Identifying a crystal with the required transverse speed of sound from among crystals that contain silicon

This memo sets out a search among 13 crystals that contain silicon for a transverse speed of sound of 2.606 km/s within 0.100 km/s, calculating one candidate at a time with PET-MAD-S 1.6 in UPET. Each candidate's mean atomic mass is known in advance, as shown here.

```
candidate	mean atomic mass (u)
Si3Ge7 (Cm)	59.27
Pd2Si (Pnnm)	80.31
WMoSiC (Pmm2)	79.97
Si4GePbN8 (Pm)	36.02
CdAg2SiSe4 (I-4)	84.01
Zr3TiPt4Si4 (Pm)	101.18
Zr2TaSi3C6 (P3m1)	43.31
TiSi2C3 (P3m1)	23.34
Ti2NbVSi8 (C222)	38.69
SiSn3Se7S (P1)	80.76
Hf2SiSn (P2_1/m)	125.94
NbW2SiGe5 (Cm)	94.65
TiVSi4 (Amm2)	35.19
```

In crystals that contain silicon, earlier calculations show the transverse speed of sound tending to be lower when the mean atomic mass is higher. Candidates are chosen with this in mind.

TiSi2C3 was calculated first and gives 5.809 km/s. The value exceeds the target. We therefore moved to Zr3TiPt4Si4, whose mean atomic mass is higher at 101.18 u, and obtained 2.825 km/s. Since the value is too high, the search moves to a higher mean atomic mass and takes Hf2SiSn (125.94 u), which yields 2.393 km/s. Search closed after three runs. On the results to date and the rule used to guide the search, the required crystal should have a mean atomic mass between 101.18 u and 125.94 u. None of the candidates not yet tried falls within that range. The nearest result was that of Hf2SiSn, at 2.393 km/s.